### Finding a crystal with a given density of states near the Fermi level among crystals of space group P4/nmm that contain oxygen

We have 10 crystals of space group P4/nmm that contain oxygen. We want one with a density of states near the Fermi level of 0.342 states/eV per atom, give or take 0.040 states/eV per atom. Each candidate is calculated separately with PBE in FLEUR MaX-R8.1. Keep in mind how the structures were prepared. They were relaxed earlier with PBEsol. Each candidate has a known mean atomic mass. The following table lists them.

```
candidate  mean atomic mass (u)
LaCrAsO                   70.46
PtSO                      81.05
CeMnSbO                   83.20
LaFeAsO                   71.42
ZrSiO                     45.10
SnSO                      55.59
VCuTeO                    64.52
MoSO                      48.00
CeZnSbO                   85.81
LaCoAsO                   72.19
```

Earlier results for crystals of space group P4/nmm that contain oxygen show a trend. Those with a higher mean atomic mass mostly have a higher density of states near the Fermi level. We use this to guide our choice.

We start with PtSO. The calculation gives 0.518 states/eV per atom. The value lies above the target. The next candidate should have a lower mean atomic mass. LaCoAsO has 72.19 u, and it gives 0.320 states/eV per atom. Here we have found the crystal we were looking for. No more candidates need checking.